For GaSe (P6_3/mmc), runs with optB86b-vdW in VASP search for the number of layers that brings the ionisation energy to 5.388 eV, within 0.030 eV. All crystal structures had been relaxed with PBE+D3(BJ) before these calculations. Runs are possible only at 1, 2, 3 and 4 layers.

At 1 layer, the first run gives 6.008 eV.

With the first run at a limit of the range and its value too high, the remaining choices all lie on one side. The run at 2 layers yields 5.643 eV.

Right direction, but short of the target. Going on to 4 layers gives 5.384 eV.

The target of 5.388 eV is met within the tolerance, and the search is complete after three runs.